**Finding the strain along [0001] under uniaxial stress that gives AlGa2In3N6 (P31m) the mean nearest-neighbour distance we want**

Our task is to find the strain along [0001] under uniaxial stress at which AlGa2In3N6 (P31m) has a mean nearest-neighbour distance of 1.991 Å, within 0.001 Å. We shall do this by running MACE-MPA-0 calculations in MACE 0.3.16. Only the following settings are available for the runs: -3, -1.5, 0, +1.5 and +3 %.

Starting at 0 %, we obtain 1.983 Å.

At the moment the value is too low. It helps to recall that stretching a crystal usually moves its atoms apart. Following this, we choose +1.5 %, and the result is 1.991 Å.

That falls within the tolerance, and the search is complete.